Dependence of the Fermi velocity of TiCu (P4/nmm) on pressure

We searched for the pressure at which the Fermi velocity of TiCu (P4/nmm) equals 3.91 ×10⁵ m/s to within 0.01 ×10⁵ m/s. All runs used LDA as implemented in ABINIT 10.8.3. The geometries come from an earlier relaxation with PBEsol. Only the settings 0, 1.5, 3, 4.5 and 6 GPa can be computed.

The starting point was 4.5 GPa, which gave 3.95 ×10⁵ m/s. The result exceeded the target. A second run at 3 GPa was needed to see which way to move, and it gave 3.91 ×10⁵ m/s. This lies within the tolerance of the target value. No further runs are needed.